A crystal with a chosen mean nearest-neighbour distance among crystals of space group Amm2

The question is which of 15 crystals of space group Amm2 has a mean nearest-neighbour distance of 2.6509 Å, to within 0.0400 Å. We answer it with rev-vdW-DF2 calculations in VASP, one candidate at a time. The table below lists the mean atomic mass of each candidate, which is known beforehand.

```
candidate	mean atomic mass (u)
MgCu3O4	34.9
SnPbNF	89.7
Sn2AsBr	98.1
ScB5P6	23.7
InB5P2N4	23.9
SnPbAsF	105.0
CoNiO4	30.3
SnPbSbF	116.7
Mo3Se4O5	57.0
Ge7Pb	89.5
SnPbPF	94.0
InB5As6	51.5
WMo3O12	41.5
PbSnS2	97.5
MnNi	56.8
```

In earlier results for crystals of space group Amm2, the mean nearest-neighbour distance is mostly larger where the mean atomic mass is higher. This guides which candidate we examine next. A first calculation for Sn2AsBr gives 2.8463 Å. To bring the value down, we select Ge7Pb, whose mean atomic mass of 89.5 u is lower, and obtain 2.5353 Å. The last two results place the target at a mean atomic mass of about 92.7 u on a straight line. Nearest among the remaining crystals is SnPbPF (94.0 u), which gave 2.6361 Å. With this result, the search finds the crystal that matches the target of 2.6509 Å.